This record covers a search among 14 crystals of space group Fm-3m that contain oxygen for a lattice parameter a of 8.1807 Å within 0.0200 Å. The lattice parameter a of each candidate was calculated individually, using optB88-vdW in SIESTA.

The mean atomic mass of each candidate was already known and is listed below.

```
candidate  mean atomic mass (u)
Ba2MgWO6                   57.9
BaSrZr2O6                  50.3
BaSrTi2O6                  41.7
CsLaTa2O6                  73.0
Sr2HfPbO6                  65.7
Ca2TiMoO6                  32.0
Ba2TiPbO6                  62.6
Sr2NbAlO6                  39.1
Ba2HfPbO6                  75.6
Sr2NbInO6                  47.9
Ba2TiMoO6                  51.4
TiMoPb2O6                  65.4
Sr2NbGaO6                  43.4
KLaTa2O6                   63.6
```

Earlier results for crystals of space group Fm-3m that contain oxygen showed that those with a higher mean atomic mass mostly had a larger lattice parameter a. This trend was used to choose the next candidate. The initial candidate, BaSrTi2O6, yielded a lattice parameter a of 7.9512 Å. To bring the value up, a higher mean atomic mass was needed. Ba2MgWO6, at 57.9 u, was calculated and returned 8.1633 Å. The requirement was met, and no further crystals were examined.